### Dependence of the volume per atom of InN (wurtzite) on strain along [0001] under uniaxial stress

The target is a volume per atom of 15.412 Å³ for InN (wurtzite), to within 0.005 Å³. The setting varied is strain along [0001] under uniaxial stress, and each run uses AM05 in VASP. Of all possible settings, only -1.5, -1, -0.5 and 0 % are covered by calculations.

The search begins at -0.5 %, with a result of 15.485 Å³.

The value so far is too high. Since stretching a crystal usually gives it more volume, the next setting is -1 %, on the side this points to. It gives 15.450 Å³.

Drawing a straight line through the two latest results puts the target near -1.54 %. At -1.5 %, the nearest setting, the result is 15.415 Å³.

With that, the result lies within the tolerance, and the search stops after three runs.